This search goes through 15 crystals that contain titanium one at a time, calculating the refractive index with PBEsol in VASP, until one reaches 2.741 within 0.040. The minimum direct gap of each candidate is known from earlier calculations:

| candidate | structure | minimum direct gap (eV) |
|---|---|---|
| ZrTiPb2O6 | Fm-3m | 2.425 |
| MgTiN2 | I-42d | 2.705 |
| SrTi2PbO6 | Fm-3m | 1.909 |
| Ca2HfTiO6 | P4/mmm | 1.991 |
| TiPtSi | half-Heusler | 1.736 |
| BaCaTiO4 | I4mm | 2.000 |
| HfTiN2F2 | P-4m2 | 2.396 |
| Ca2ZrTiO6 | I4/m | 2.883 |
| HfTiO4 | I4_1md | 2.525 |
| TiSiO4 | I-4 | 4.325 |
| Sr2TiSnO6 | Fm-3m | 3.173 |
| Mg2ZrTiO6 | P4mm | 3.099 |
| BaSrHfTiO6 | F-43m | 2.435 |
| TiGeO3 | P4mm | 2.591 |
| Ti3GeO8 | C2 | 3.557 |

As a guide: in earlier results for crystals that contain titanium, a larger minimum direct gap usually came with a lower refractive index.

A first run on Ti3GeO8 returns a refractive index of 1.712. Below target, hence a candidate with a smaller minimum direct gap: ZrTiPb2O6, with 2.425 eV, giving 2.765. With 2.765 for ZrTiPb2O6, the target of 2.741 is met, and the search ends after two runs.